# Matching a required density within a set of crystals of space group Cm

The objective was a density of 7.702 g/cm³, within 0.100 g/cm³, from one of 15 crystals of space group Cm. Candidates were calculated one after another in VASP with rev-vdW-DF2. Known values of the mean atomic mass for the candidates are tabulated below.

<table>
<tr><th>candidate</th><th>mean atomic mass (u)</th></tr>
<tr><td>CuSn7O8</td><td>63.9</td></tr>
<tr><td>Ge8Se7S</td><td>72.9</td></tr>
<tr><td>Sn8TeSe7</td><td>101.9</td></tr>
<tr><td>Na2HfSnO4</td><td>50.9</td></tr>
<tr><td>VWS4</td><td>60.5</td></tr>
<tr><td>TiPtTe2Se2</td><td>109.3</td></tr>
<tr><td>Ta2W2Te7S</td><td>137.9</td></tr>
<tr><td>ZrHf2TiSe6S2</td><td>86.2</td></tr>
<tr><td>Mg2CdGeSe4</td><td>68.7</td></tr>
<tr><td>GaAgTeSe</td><td>96.0</td></tr>
<tr><td>Te3SeC</td><td>94.8</td></tr>
<tr><td>Ga3AsSeS2</td><td>61.0</td></tr>
<tr><td>NaLi7O4</td><td>11.3</td></tr>
<tr><td>In4TeSeS2</td><td>91.2</td></tr>
<tr><td>GaSb3Te2Se3S</td><td>95.9</td></tr>
</table>

Earlier results for crystals of space group Cm showed that those with a higher mean atomic mass mostly had a higher density. This trend was used to choose the next candidate.

1. Na2HfSnO4 was calculated first. Its density came out at 5.417 g/cm³.
2. With the result too low, the search moved to a higher mean atomic mass: Te3SeC (94.8 u), which gave 6.144 g/cm³.
3. Too low. The next candidate, Ta2W2Te7S, had a higher mean atomic mass (137.9 u) and gave 9.063 g/cm³.
4. A straight line through the last two results put the target at a mean atomic mass of about 117.8 u. Of the remaining candidates, TiPtTe2Se2 came nearest (109.3 u) and gave 7.637 g/cm³.

The result met the target of 7.702 g/cm³ within the tolerance, so this was the crystal being sought.